At which strain along [11-20] under uniaxial stress does the uniaxial stress of BN (P6_3/mmc) reach -11.83 GPa, within 2.00 GPa? Calculations with LDA in SIESTA answer this. We can run the calculation at -2.4, -1.2, +1.2 and +2.4 % only.

The first run is at +1.2 %. It gives 10.33 GPa. At this point the value is too high. The next setting follows from a known fact: more stretching needs more tensile stress. So we take -2.4 %. This gives -22.33 GPa. Draw a straight line through the last two results. It meets the target near -1.2 %. So the next run is at -1.2 %, which gives -10.91 GPa. That is close enough. The search took three runs.